# Finding the pressure that gives ZrHfIn2Si2 (P-3m1) the wanted volume per atom

Using PET-OMAD-S in UPET, we look for the pressure at which the volume per atom of ZrHfIn2Si2 (P-3m1) equals 18.14 Å³ to within 0.06 Å³. Keep in mind that calculations are available only at 0, 2, 4, 6 and 8 GPa, so the answer has to be one of these settings.

The calculation at 0 GPa comes out at 18.83 Å³. So far the result is too high. Recall that pressure lowers the volume per atom. Following that, we try 2 GPa next and obtain 18.48 Å³.

A linear estimate from the last two points puts the target near 3.9 GPa. We take the closest setting, 4 GPa, and obtain 18.17 Å³. That is within the tolerance, which ends the search after three runs.